Among 11 crystals of space group I-42d, one with a band gap of 2.575 eV, within 0.100 eV, was sought. Each candidate was calculated in turn with r2SCAN in VASP. Before the search, the mean nearest-neighbour distance of each candidate was already known from earlier calculations:

```
candidate  mean nearest-neighbour distance (Å)
Lu2SnTe                                   2.93
CdSnBi2                                   2.91
Ga2GeSe                                   2.46
GaAuTe2                                   2.67
ZnP2C                                     1.81
MgTiN2                                    1.97
MgGeP2                                    2.38
InSn3                                     3.03
Zn2GeO4                                   1.82
InAuTe2                                   2.76
AlAgSe2                                   2.46
```

The choice of the next candidate was guided by earlier results for crystals of space group I-42d: in these, a larger mean nearest-neighbour distance was mostly found together with a smaller band gap.

The search began with Lu2SnTe, whose band gap came out as 0.548 eV.

The result was below the target, and the next candidate was chosen with a smaller mean nearest-neighbour distance. This was MgTiN2 (1.97 Å), which gave 2.602 eV.

The search ended here, since this crystal was the one being looked for.